Calculations with PBEsol in Quantum ESPRESSO are used to find the biaxial strain in the (001) plane at which the band gap of LiInO2 (I4_1/amd) comes to 1.958 eV, allowing a deviation of 0.008 eV. It should be understood that results can be obtained solely at -1, 0, +1 and +2 %.

The search begins at 0 %, where the value obtained is 1.935 eV. This is too low. Since a single run does not show in which direction to proceed, a second run is made at +1 %. It gives 1.973 eV. The search ends without a setting that satisfies the tolerance. The closest result, 1.973 eV, belongs to +1 %. The target of 1.958 eV lies between the results for 0 % and +1 %, and a straight line between them meets it at about +0.6 %.